This section describes a search for the biaxial strain in the (001) plane that brings the strain normal to the plane of AgAuSn8 (C222) to −1.007 %, within 0.200 %. All runs use PBEsol in VASP. Runs can be carried out at -1.5, -0.75, +0.75 and +1.5 % only.

The first run, at −0.75 %, gives 0.813 %.

With the value too high, the relation that a crystal that is stretched in a plane usually gets thinner across it determines the side on which to continue. The run at +1.5 % returns −1.890 %.

The straight line through the two latest results crosses the target at about +0.76 %. Accordingly, the next run is made at +0.75 %, the closest available setting. It gives −0.892 %.

The target is met at +0.75 %, where the value is −0.892 %. This concludes the search after three runs.

The following table records every run described above, in the order of execution.

```
strain (%),normal strain (%)
-0.75,0.813
1.5,-1.890
0.75,-0.892
```